**A worked search: the ionisation energy of films with (10-10) faces**

In this example we had 12 films with (10-10) faces and wanted to find one with an ionisation energy of 5.097 eV, within 0.070 eV. We calculated the ionisation energy with LDA in CP2K, one candidate at a time. All structures had been relaxed with r2SCAN before we ran the calculations described here.

The band gap of each candidate was already known from earlier calculations. We listed these values in the table below.

| candidate | crystal structure | film | band gap (eV) |
|---|---|---|---|
| MgS(10-10) | P6_3mc | 3.5 Å | 1.00 |
| Cs2ScCoBr6(10-10) | P-3m1 | 13.1 Å | 0.63 |
| ZnTe(10-10) | P6_3mc | 3.7 Å | 1.93 |
| Al5GaN6(10-10) | P31m | 9.4 Å | 2.90 |
| Al2GaB3N6(10-10) | P31m | 8.6 Å | 2.78 |
| InSb(10-10) | wurtzite | 4.0 Å | 1.11 |
| AlGaInAs3(10-10) | P6_3mc | 3.5 Å | 1.52 |
| Cs2MgCdBr6(10-10) | P-3m1 | 13.1 Å | 3.20 |
| SiC(10-10) | P6_3mc | 10.7 Å, H-capped | 2.61 |
| MgO(10-10) | wurtzite | 14.3 Å | 2.63 |
| Mg3Se2S(10-10) | P-3m1 | 6.6 Å | 0.65 |
| MgTe(10-10) | wurtzite | 15.8 Å | 2.25 |

Among films with (10-10) faces, a larger band gap had mostly gone together with a higher ionisation energy in earlier results. This pattern helped us decide which candidate to try.

The first candidate was ZnTe(10-10), and its ionisation energy came out as 5.649 eV. Too high. We moved to a crystal with a smaller band gap and chose AlGaInAs3(10-10), at 1.52 eV. Its result was 5.250 eV. A straight line through the last two results put the target at a band gap of about 1.36 eV. Of the candidates left, InSb(10-10) came nearest (1.11 eV), and it gave 5.048 eV. This was the crystal we had been looking for, so the search stopped here.